## Finding a crystal with a chosen band gap on the k-point mesh among crystals of space group I-4 that contain fluorine

Which of 10 crystals of space group I-4 that contain fluorine has a band gap on the k-point mesh of 2.11 eV, within 0.10 eV? The band gap on the k-point mesh is calculated for one candidate at a time with PBE+U in VASP. Zero stands for any gap under 0.1 eV.

The table below lists the volume per atom of every candidate, taken from earlier calculations.

<table>
<tr><th>candidate</th><th>volume per atom (Å³)</th></tr>
<tr><td>Li2ZrFeF8</td><td>11.1</td></tr>
<tr><td>Li2TiMnF8</td><td>10.8</td></tr>
<tr><td>CsNi4F13</td><td>16.8</td></tr>
<tr><td>NaCo4F13</td><td>11.7</td></tr>
<tr><td>RbMn4F13</td><td>15.8</td></tr>
<tr><td>CaLi2VF8</td><td>11.1</td></tr>
<tr><td>ZrMnCu2F8</td><td>12.6</td></tr>
<tr><td>CaVCu2F8</td><td>12.3</td></tr>
<tr><td>Li2ZrMnF8</td><td>11.3</td></tr>
<tr><td>Li2HfCoF8</td><td>10.9</td></tr>
</table>

Among crystals of space group I-4 that contain fluorine, a larger volume per atom has mostly gone with a smaller band gap on the k-point mesh in earlier results, and the search uses this as a guide.

The calculation for Li2TiMnF8, the first candidate, gives 2.43 eV. To bring the value down, a crystal with a larger volume per atom is chosen: Li2ZrMnF8, at 11.3 Å³. It gives 4.97 eV. The result for Li2ZrMnF8 does not follow the rule of thumb and lies further from the target. Other factors besides the volume per atom play a part, and the search goes on. To bring the value down, a crystal with a larger volume per atom is chosen: CsNi4F13, at 16.8 Å³. It gives 1.96 eV. By a linear estimate from the last two results, the target lies near a volume per atom of 16.5 Å³. The closest remaining candidate is RbMn4F13 (15.8 Å³), which gives 2.04 eV. That matches the target of 2.11 eV, and the search stops with this crystal.